The aim of this part of the work was to locate the biaxial strain in the (0001) plane for which the minimum direct gap of SiGe (P-6m2) equals 0.278 eV within a tolerance of 0.020 eV. The calculations were carried out with PBE in VASP. Prior to these calculations, the crystal structures were relaxed with r2SCAN. Since runs are possible only at -1.6, -0.8, 0, +0.8 and +1.6 %, the answer is restricted to these values.

The first calculation, at 0 %, gives 0.517 eV. The value is above the target, but a single point cannot reveal which way to move, so a further calculation at −1.6 % was performed. It gives 0.779 eV. A straight line through the last two results reaches the target at about +1.46 %. The nearest available setting is +1.6 %, which gives 0.280 eV. This is close enough to the target of 0.278 eV to fall within the tolerance, which ended the search.